The question here is which of 10 crystals that contain zinc has a band gap of 2.2 eV to within 0.1 eV. We calculate the band gap candidate by candidate with LDA, using SIESTA 5.4.2. The crystal structures had been relaxed with r2SCAN before these calculations.

We start from the mean atomic mass, known in advance for all candidates:

| candidate | structure | mean atomic mass (u) |
|---|---|---|
| Mg6ZnO7 | I4/mmm | 23.09 |
| MgZnO2 | P-3m1 | 30.42 |
| ZnAl4Ni | I422 | 38.67 |
| Zn2Hg2SeS3 | P3m1 | 88.39 |
| Zn2Pb2SeS3 | P3m1 | 90.04 |
| Zn3Pt3Sn2 | Pmm2 | 127.35 |
| ZnCdO2 | I4_1/amd | 52.45 |
| Zn5PbTe6 | P3m1 | 108.31 |
| ZnCuSn2O6 | R3 | 46.23 |
| ZnCO3 | R-3c | 25.08 |

Earlier work on crystals that contain zinc shows that their mean atomic mass and band gap mostly move in opposite directions: a higher mean atomic mass tends to mean a smaller band gap. This informs our choice.

The search starts with ZnCdO2, which gives 0.0 eV. The result falls short of the target, which points to a lower mean atomic mass. We therefore take Mg6ZnO7 (23.09 u) and obtain 3.0 eV. Following a straight line through the previous two results, the target lies at a mean atomic mass of about 30.92 u. We therefore take MgZnO2, whose mean atomic mass of 30.42 u is closest among the rest, and obtain 2.2 eV. MgZnO2 meets the target with 2.2 eV, after three runs.